Selecting from crystals of three elements by mean nearest-neighbour distance

This search goes through 12 crystals of three elements to find one with a mean nearest-neighbour distance of 2.10 Å within 0.02 Å. The calculations use rVV10 in the unnamed code, one crystal at a time.

The mean atomic mass of each candidate is already known and is listed in the following table.

```
candidate,structure,mean atomic mass (u)
InB3N4,P-6m2,25.4
CrClO,Pmmn,34.5
NiPS4,C2/m,36.3
InAuS,Pma2,114.6
HfPdTe4,P2/m,132.6
SiSI2,C2/m,78.5
SiGe2C,P-6m2,46.3
CrCo2S4,P-42m,42.6
NbMoS4,P-6m2,52.8
CrGa2S4,P-3m1,45.7
MnPS3,C2/m,36.4
GeSb2S4,R-3m,63.5
```

Among crystals of three elements, a higher mean atomic mass has mostly gone together with a larger mean nearest-neighbour distance in earlier results. The search uses this as a guide. The first candidate is NbMoS4, and its mean nearest-neighbour distance comes out as 2.47 Å. To bring the value down, we go to a lower mean atomic mass. The candidate CrClO, at 34.5 u, gives 2.11 Å. The search is complete after two runs, with this crystal as the result.